# Finding the strain along [001] under uniaxial stress that gives GaInCu2Se4 (I-4) a chosen volume per atom

This search looks for the strain along [001] under uniaxial stress that gives GaInCu2Se4 (I-4) a volume per atom of 22.97 Å³, to within 0.01 Å³. Each run is a PBEsol calculation in GPAW. Calculations are available only at 0, +1.5, +3 and +4.5 %.

A first calculation at 0 % yields 22.90 Å³.
The result so far was too low. Since stretching a crystal usually gives it more volume, the next run used +1.5 %. It gave 22.97 Å³.
The result lies within the tolerance. No further runs were needed.